# Adjusting strain along [010] under uniaxial stress to reach a set transverse strain for VInSe4 (P2_1/c)

Search over the strain along [010] under uniaxial stress for VInSe4 (P2_1/c), target transverse strain 0.11 %, tolerance 0.02 %. Method PBEsol, program VASP. Available settings for the runs: -1, -0.5, +0.5 and +1 %. No other values can be run.

Run 1, at -1 %, gives 0.25 %.
With the value too high, +0.5 % is taken next, since a crystal that is stretched in one direction usually shrinks across it. Obtained: -0.12 %.
The last two runs, joined by a straight line, put the target near -0.43 %. At -0.5 %, the nearest setting, the result is 0.12 %.
The target was 0.11 %, and this result is within tolerance. Done.